## Which of the crystals that contain antimony reaches the wanted Young's modulus?

Which of 13 crystals that contain antimony has a Young's modulus of 75.5 GPa, within 4.0 GPa? We calculate the Young's modulus one candidate at a time with SevenNet-l3i5 in SevenNet. Earlier calculations give the mean nearest-neighbour distance for every candidate, as the following table shows.

| candidate | mean nearest-neighbour distance (Å) |
|---|---|
| Y2V2AlSb (Amm2) | 2.770 |
| Ga4In2SbAs4P (Pm) | 2.499 |
| Ni2SbPS2 (P2_1) | 2.274 |
| Sr2NbSbO6 (P4/mmm) | 2.228 |
| GaIn2Sb3 (P3m1) | 2.789 |
| Cd3Sb2 (Pn-3m) | 2.986 |
| Ni6Bi5Sb (R32) | 2.642 |
| Al3BSb3As (R3m) | 2.488 |
| Al4In4SbAs3P4 (Cm) | 2.477 |
| Li4CuAgSb2 (R3m) | 2.777 |
| GaInSb2 (P-4m2) | 2.748 |
| Ba2GaSbO6 (P4/mmm) | 2.170 |
| Al4SbAsP2 (Pmm2) | 2.451 |

For crystals that contain antimony, earlier results link a larger mean nearest-neighbour distance to a lower Young's modulus in most cases, and we pick candidates accordingly. For Sr2NbSbO6, the first candidate, we get 146.8 GPa. Too high, so we pick Ga4In2SbAs4P, with a larger mean nearest-neighbour distance of 2.499 Å, and get 69.7 GPa. A straight line through the last two results puts the target at a mean nearest-neighbour distance of about 2.479 Å. Of the crystals left, Al4In4SbAs3P4 comes nearest, with 2.477 Å. It gives 77.3 GPa. So this crystal is the one we look for, found after three runs.